Sought is the biaxial strain in the (0001) plane at which AlIn7Sb5P3 (P3m1) has a mean nearest-neighbour distance of 2.6579 Å, within 0.0020 Å. Calculations with PBEsol in GPAW are used. The settings available for runs are limited to 0, +0.8, +1.6 and +2.4 %.

A first run is made at 0 %, giving 2.6387 Å. It is known that stretching a crystal usually moves its atoms apart. With the current value too low, +0.8 % was therefore chosen next, and 2.6461 Å was obtained.

From a straight line through the last two results, the target is expected at about +2.08 %. The run at +2.4 %, the nearest possible, gives 2.6616 Å. The target lies between the results at +0.8 % and +2.4 %, so +1.6 % is tried next. It gives 2.6537 Å. The search ends without a match. The results for +1.6 % and +2.4 %, which are adjacent settings, bracket 2.6579 Å, yet both fall outside the tolerance. +2.4 % comes closest, at 2.6616 Å. Linear interpolation places the target at roughly +2.03 %.